## Finding the biaxial strain in the (0001) plane at which TiSiC2 (P3m1) has a given density

The task is to find the biaxial strain in the (0001) plane at which TiSiC2 (P3m1) has a density of 3.589 g/cm³. A deviation of 0.007 g/cm³ is allowed. Each run is a calculation with r2SCAN, done in GPAW 26.7.0. The runs can be done at -1, 0, +1 and +2 %. No other settings are possible.

Start with +2 %. The calculation returns 3.444 g/cm³.

We have a value that is too low. It is known that stretching a crystal usually lowers its density. This points to +1 % as the next setting. That run gives 3.491 g/cm³.

A straight line through the last two runs reaches the target at about -1.1 %. The nearest setting available is -1 %. It gives 3.593 g/cm³.

This meets the target of 3.589 g/cm³ within the tolerance. The search took three runs.